We search for the biaxial strain in the (0001) plane that brings the mean nearest-neighbour distance of CoNi5O6 (P-3m1) to 2.0655 Å, allowing 0.0009 Å, using PBEsol in VASP 6.6.1. Calculations can be done at -1.2, 0, +1.2 and +2.4 % only, which sets the resolution of the answer.

At 0 %, the first result is 2.0597 Å.

So far the result is too low. It is known that stretching a crystal usually moves its atoms apart. This points to +2.4 % as the next setting, which yields 2.0721 Å.

From the last two runs, a linear estimate gives +1.1 %. At +1.2 %, the closest available setting, the result is 2.0657 Å.

The result is close enough to 2.0655 Å, and no further runs are needed.